Our target is an effective electron mass of 0.417 mₑ, within 0.010 mₑ, among 10 crystals of four elements. The effective electron mass is calculated one crystal at a time with LDA in GPAW 26.7.0 with local orbitals. The structures used here had already been relaxed with r2SCAN. We start from known values. Earlier calculations give the following minimum direct gaps:

```
candidate,structure,minimum direct gap (eV)
MgCd5SeS5,Cm,1.00
MgBeGe2As4,I-4,0.61
Cd5HgSeS5,Cm,0.44
Cd5SnSeS5,Cm,1.53
BeCd5SeS5,Cm,0.97
Mg2SiGeO6,Cc,3.46
MgBeSi2As4,I-4,1.16
Ba2TlPCl2,P-6m2,0.54
ZrTiSn2O6,P4/mmm,1.53
Zn2AlAgSe4,I-42m,0.90
```

Among crystals of four elements, a larger minimum direct gap mostly goes with a larger effective electron mass, according to earlier results. That helps us pick the next candidate.

1. First up is MgBeGe2As4, with an effective electron mass of 0.187 mₑ.
2. Since the result is below the target, we pick Cd5SnSeS5, with a larger minimum direct gap of 1.53 eV. Result: 0.349 mₑ.
3. Too low, so we move to a larger minimum direct gap and try Mg2SiGeO6 (3.46 eV), which gives 0.417 mₑ.

This is the crystal we were looking for, found after three runs.